The question here is which pressure gives Re7Mo3 (P3m1) a mean nearest-neighbour distance of 2.6997 Å, within 0.0009 Å. We calculate the mean nearest-neighbour distance with PBEsol, using VASP. Only the settings 0, 2.5, 5, 7.5 and 10 GPa are open to us for calculations.

At 0 GPa, our first run yields 2.7165 Å. So far the result is too high. We know that pressure usually brings the atoms closer together. This points to 2.5 GPa, which yields 2.7121 Å. We fit a straight line to the last two runs and find the target at roughly 9.5 GPa. Running at 10 GPa, the nearest available setting, gives 2.6992 Å. This meets the target of 2.6997 Å within the tolerance, and the search finishes after three runs.